To find the pressure at which the lattice parameter c of La2YTaO7 (Cmmm) is 3.8936 Å, within 0.0010 Å, I ran a series of calculations with SCAN in VASP. The settings open to us are 0, 2.5, 5, 7.5 and 10 GPa, and no other values can be run.

I started at 0 GPa and got 3.9057 Å. The value so far was too high, and since pressure usually shortens the lattice parameters, the next setting had to lie on the side that corrects this. I chose 5 GPa, which gave 3.8933 Å. Since this lies within the tolerance, the search was complete after two runs. Exactly 3.8936 Å would lie at about 4.88 GPa, going by an interpolation between the runs.